I want to know at which isotropic strain the volume per atom of InGaZnO4 (R3m) comes to 12.66 Å³, within 0.10 Å³. To find out, I run PBE calculations in the unnamed plane-wave code. I can only run the calculation at the following settings: -4.82, 0, +0.84 and +2.22 %.

I start with a run at -4.82 % and obtain 10.46 Å³. My result is too low at this point. Since a stretched lattice has more volume per atom, the next setting should be +0.84 %. It gives 12.44 Å³. I am moving the right way but have not arrived yet. The next run, at +2.22 %, gives 12.95 Å³. Between the neighbouring settings +0.84 % and +2.22 % the result passes 12.66 Å³, but neither of them comes within the tolerance. Of the two, +0.84 % is closer, giving 12.44 Å³. If I draw a straight line between them, it meets the target at roughly +1.44 %.